Target: a volume per atom of 15.29 Å³ for Pt2SiGe (Pmc2_1), within 0.01 Å³. The strain along [010] under uniaxial stress is varied, and each run is calculated with LDA in Quantum ESPRESSO 7.5. Results can be obtained for -1.5, -0.75, 0, +0.75 and +1.5 %, but not for intermediate or other settings.

A first run at -0.75 % gives 15.18 Å³. The result so far is too low. The search continues on the side indicated by the fact that stretching a crystal usually gives it more volume, with 0 % giving 15.21 Å³. A straight line through the last two runs reaches the target at about +2.00 %. The nearest available setting, +1.5 %, gives 15.29 Å³. This satisfies the target within tolerance, and the search ends.

The runs described above are collected below in the order performed.

| strain (%) | volume per atom (Å³) |
|---|---|
| -0.75 | 15.18 |
| 0 | 15.21 |
| 1.5 | 15.29 |